The task is to find the pressure that gives Ca4CI4 (I4/mmm) a lattice parameter a of 5.2336 Å, to within 0.0090 Å. The runs use r2SCAN in GPAW. Calculations are available only at the following settings: 0, 1.5, 3 and 4.5 GPa.

The search begins at 0 GPa, with a result of 5.4228 Å. So far the result is too high. It is known that pressure usually shortens the lattice parameters. The search therefore continues with 3 GPa and obtains 5.2920 Å. Drawing a straight line through the last two results puts the target near 4.3 GPa. At the nearest setting, 4.5 GPa, the result is 5.2393 Å. The result is close enough to the target of 5.2336 Å, and the search stops here.